For KHf2AsO6 (Amm2), the pressure giving a lattice parameter b of 5.63 Å within 0.01 Å is located with r2SCAN calculations in VASP. Calculations can be carried out only at 0, 3, 6 and 9 GPa.

A first run is made at 0 GPa, giving 5.69 Å. It is known that pressure usually shortens the lattice parameters. With the current value too high, 3 GPa was therefore chosen next, and 5.66 Å was obtained. A straight line through the last two runs reaches the target at about 6.0 GPa. The nearest available setting is 6 GPa, which gives 5.64 Å. Since the target is reached within the tolerance, the search is complete.